Calculations with PBEsol in Quantum ESPRESSO determine at which pressure the change in volume per atom of Li2La2Ti3O10 (I4/mmm) comes to -9.51 % within 0.40 %. The available settings are limited to 4, 8, 12 and 16 GPa.

The search begins at 4 GPa, which gives -3.28 %. The result at the extreme setting exceeds the target, which leaves settings on a single side. Of these, 12 GPa is the next to run, and it returns -9.26 %. This satisfies the tolerance, and the search concludes.